### Crystals that contain oxygen screened by longitudinal speed of sound

This search looked among 10 crystals that contain oxygen for one with a longitudinal speed of sound of 2.508 km/s, within 0.300 km/s. Candidates were calculated one after another using rev-vdW-DF2 in VASP 6.6.1. For each candidate, the volume per atom from earlier calculations is given here.

```
candidate,structure,volume per atom (Å³)
As2O3,Fd-3m,16.320
ZnO,wurtzite,12.136
ZnO,zinc blende,12.116
CdFeO2,P4/mmm,11.748
ZnO,P4_2/mnm,12.690
MgO,rock salt,9.406
Li2C2SN2O,Pm,15.018
CO,rock salt,7.794
P2O3,Fd-3m,16.603
PbTiO3,P4mm,12.785
```

Earlier results for crystals that contain oxygen showed that those with a larger volume per atom mostly had a lower longitudinal speed of sound. This guided the choice of candidates.

ZnO (P4_2/mnm) was taken as the first candidate. Its longitudinal speed of sound was 5.620 km/s. The value exceeded the target, so the search moved to a larger volume per atom, taking As2O3 (16.320 Å³). It gave 2.684 km/s. With this, the crystal matching 2.508 km/s had been found, after two runs.